# Exercise: tuning the density of HgS (P3_121) through the pressure

The density of HgS (P3_121) depends on the pressure. We look for the pressure at which it equals 9.65 g/cm³, within 0.03 g/cm³. All runs use PBEsol in GPAW 26.7.0. Runs are possible only at the settings 0, 1, 2 and 4 GPa.

Step 1: run at 1 GPa. The value is 9.52 g/cm³. The value so far is too low. We know that pressure raises the density. This tells us which side to search. The next setting is 4 GPa, and it gives 9.88 g/cm³. From the last two points, a straight line predicts the target at roughly 2.1 GPa. We choose 2 GPa, which is closest. The result is 9.65 g/cm³. The result agrees with the target 9.65 g/cm³ within the tolerance. We stop after three runs.